**Finding a crystal with a set surface energy among films that contain tin**

The target is a surface energy of 1.09 J/m², within 0.04 J/m². The candidates are 14 films that contain tin. Each run uses MACE-MPA-0 in MACE on one candidate.

Previous calculations provide the mean nearest-neighbour distance of all candidates. The table below lists them.

```
candidate           crystal structure   film  mean nearest-neighbour distance (Å)
LiCuSn2(11-20)                  P-3m1  8.5 Å                                2.648
SnP(11-20)                      P-3m1  6.2 Å                                2.399
Ge2SnO6(001)                     C2/c  5.3 Å                                1.797
GeSnO4(010)                      Cmmm  6.6 Å                                1.948
SnO2(100)                      rutile  9.7 Å                                2.058
IrSn2(111)                   fluorite  7.3 Å                                2.747
TiSnO4(100)                     I-4m2  7.7 Å                                1.936
Li2SnN2(11-20)                  P-3m1  9.8 Å                                2.087
AuSn4(001)                       Ccce  6.6 Å                                2.775
Sn3Te2Se(11-20)                 P-3m1  6.5 Å                                3.027
BaSn(001)                        Cmcm  9.4 Å                                3.287
Ge3Sn2Te4Se(11-20)                R3m  8.5 Å                                2.796
ZnSnAs2(110)                    I-42d  6.2 Å                                2.519
CsKSnCl6(110)                   F-43m  7.4 Å                                2.687
```

The choice of candidates is guided by earlier results. For films that contain tin, those with a larger mean nearest-neighbour distance mostly have a lower surface energy. The search starts with BaSn(001). The result is 0.46 J/m². The value is below the target. The next candidate should have a smaller mean nearest-neighbour distance. SnP(11-20) has 2.399 Å, and it gives 0.38 J/m². Contrary to the rule of thumb, SnP(11-20) moved the result away from the target. Other factors besides the mean nearest-neighbour distance play a part. The search goes on from here. Since the value was too low, the next candidate needed a smaller mean nearest-neighbour distance. We took Ge2SnO6(001) (1.797 Å), which gave 1.10 J/m². The target of 1.09 J/m² is reached within the tolerance. This crystal is the answer, found after three runs.